Screening crystals of space group C2/m that contain nitrogen for a target transverse speed of sound

The aim is to find, among 11 crystals of space group C2/m that contain nitrogen, a crystal whose transverse speed of sound is 3.185 km/s, to within 0.050 km/s. Candidates are calculated one after the other using MACE-MPA-0 in MACE. The table below gives the known mean atomic mass for each candidate.

| candidate | mean atomic mass (u) |
|---|---|
| HfTiN2 | 63.6 |
| Ta2Nb2CN3 | 75.2 |
| Y3Sc2GaN6 | 42.5 |
| Y3Sc2InN6 | 46.3 |
| Ti5NbN6 | 34.7 |
| Y3Sc2AlN6 | 39.0 |
| Ti2NbVN4 | 37.0 |
| ZrHf5N6 | 89.0 |
| Ti6CN5 | 30.8 |
| HfTi5N6 | 41.8 |
| Sc3GaN4 | 32.6 |

The choice here is guided by earlier results for crystals of space group C2/m that contain nitrogen, where a higher mean atomic mass has mostly come with a lower transverse speed of sound.

1. The first candidate is Ti6CN5, and its transverse speed of sound comes out as 5.955 km/s.
2. Too high. Moving to a higher mean atomic mass, the next choice is ZrHf5N6 (89.0 u), which yields 3.199 km/s.

So this is the crystal in question, and the search stops after two runs.